Matching a wanted minimum direct gap within crystals of space group Pm

Among 9 crystals of space group Pm, one with a minimum direct gap of 0.626 eV, within 0.100 eV, is sought. Candidates are calculated one at a time with PBEsol in SIESTA.

The formation energy of each candidate is known from earlier calculations:

```json
[
  {"candidate": "AlGa3SbAs3", "formation energy (eV/atom)": -0.2822},
  {"candidate": "Mg2ZnCdO4", "formation energy (eV/atom)": -1.9963},
  {"candidate": "BaPbC2S2N2Cl2", "formation energy (eV/atom)": -0.7818},
  {"candidate": "MgZn2CdS4", "formation energy (eV/atom)": -0.9811},
  {"candidate": "Al2Ga4SbAs5", "formation energy (eV/atom)": -0.2961},
  {"candidate": "CsNaH2O2", "formation energy (eV/atom)": -1.3878},
  {"candidate": "Al2Ga4SbP5", "formation energy (eV/atom)": -0.3393},
  {"candidate": "Pb2SeSO6", "formation energy (eV/atom)": -1.2337},
  {"candidate": "Zn3CdSe4", "formation energy (eV/atom)": -0.5714}
]
```

In earlier results for crystals of space group Pm, the minimum direct gap is mostly smaller where the formation energy is higher. Candidates are chosen accordingly. Zn3CdSe4 comes first and gives 1.069 eV. Too high. Next is Al2Ga4SbP5, whose formation energy is higher at -0.3393 eV/atom, giving 0.582 eV. With the result inside the tolerance of the target, this crystal is the one sought. The search took two runs.